# Screening crystals that contain tungsten for a target volume per atom

Among 10 crystals that contain tungsten, I am looking for one with a volume per atom of 19.3 Å³, within 0.3 Å³. I calculate the volume per atom one candidate at a time with PET-OMat-S+D3(BJ) in UPET.

Here is the mean atomic mass of every candidate, known in advance.

| candidate | structure | mean atomic mass (u) |
|---|---|---|
| W4SeS7 | Cm | 86.56 |
| Al3Ga3WO12 | R3 | 35.05 |
| TiWO5 | C2 | 44.53 |
| W3MoTe2S6 | Pm | 91.25 |
| W2Se3S | P-6m2 | 106.11 |
| W2MoSe2S4 | P3m1 | 83.31 |
| W2SeS3 | Pm | 90.47 |
| WSe2 | P6_3mc | 113.93 |
| WMoSeS3 | Pm | 75.82 |
| W3MoS8 | P-6m2 | 75.33 |

Among crystals that contain tungsten, earlier results show that a higher mean atomic mass mostly goes with a larger volume per atom. I let this guide which candidate to try.

The first calculation, for W2SeS3, gives 18.3 Å³. The value is below the target. I therefore chose W2Se3S, with its higher mean atomic mass of 106.11 u, and got 19.4 Å³. I therefore ended the search here, since this is the crystal I set out to find.